The uniaxial stress of KBH4 (F-43m) is to be brought to -0.41 GPa, within 0.04 GPa, by choosing the strain along [110] under uniaxial stress. The calculations use VASP 6.6.1 with PBE. Calculations can be done at -2, -1, +1 and +2 % and at no other setting.

The first run, at +1 %, gives 0.20 GPa.

It is known that more stretching needs more tensile stress. With the current value too high, the search continues at -2 %, which yields -0.43 GPa.

The result lies close enough to -0.41 GPa, so the search stops after two runs.

An interpolation between runs puts the exact value of -0.41 GPa at about -1.90 %.